Following the minimum direct gap of PbI2 (P6_3mc) as the number of layers changes, up to the target value

We want the number of layers at which PbI2 (P6_3mc) has a minimum direct gap of 2.91 eV, give or take 0.02 eV. To find it we run HSE06@PBE calculations with GPAW. The geometries used here come from an earlier relaxation with PBE+D3(BJ). Now, runs can be done at 1, 2, 3 and 4 layers, but not at any other setting.

First we try 2 layers. That gives 3.12 eV. That is too high, and from a single run we can't tell which way to move, so the second run goes at 1 layer. It gives 3.59 eV. The last step moved us away from the target, so the next run is at 3 layers, on the other side. It gives 2.96 eV. That moved the right way but not far enough, so we go further, to 4 layers, and get 2.90 eV. That result is within the tolerance, and the search ends.